The task: find one of 12 crystals of space group Pm whose minimum direct gap is 0.69 eV, within 0.10 eV. We calculate candidates one by one with PBE in GPAW. We take the structures as relaxed with PBEsol. For all candidates the mean atomic mass is known in advance. Here it is:

```
candidate,mean atomic mass (u)
Al4SeS3,35
Si6GeSn,45
Pb2SeSO6,62
Si2Ge3SnN8,36
AlIn3As3P,78
Ge6Te2Se3S,80
AlGa3O6,33
MgCdCu4Si2Se8,67
MgCd3O4,53
MgZnSn2O6,42
Mg2Sc2AlGaO8,26
HfGeSn2O8,51
```

Earlier data on crystals of space group Pm show a trend. Those with a higher mean atomic mass mostly have a smaller minimum direct gap. We let this trend guide the search.

Candidate one is Si2Ge3SnN8. The calculation gives 2.23 eV. This is too high. So we pick a crystal with a higher mean atomic mass: Pb2SeSO6, with 62 u. It gives 2.96 eV. The result for Pb2SeSO6 moves away from the target. This goes against the rule of thumb. So the mean atomic mass is not all that counts. The search goes on. We need a lower value, so we move to a higher mean atomic mass. Ge6Te2Se3S has 80 u and gives 0.21 eV. A straight line through the two latest results points to a mean atomic mass near 77 u. The remaining candidate closest to this is AlIn3As3P (78 u). The calculation yields 0.39 eV. Too low. MgCdCu4Si2Se8 has a lower mean atomic mass, 67 u. Its result is 0.66 eV. This is the crystal we are looking for, so the search ends.